At which biaxial strain in the (001) plane does the density of SiGe4Sn3 (Cm) reach 5.08 g/cm³, within 0.01 g/cm³? We answer this with WC calculations in SIESTA. Calculations are available only at -1, -0.5, 0, +0.5 and +1 %.

The first run, at 0 %, gives 5.14 g/cm³. Because stretching a crystal usually lowers its density, a value that is too high points to +1 %. It gives 5.08 g/cm³. This meets the target of 5.08 g/cm³ within tolerance, ending the search after two runs.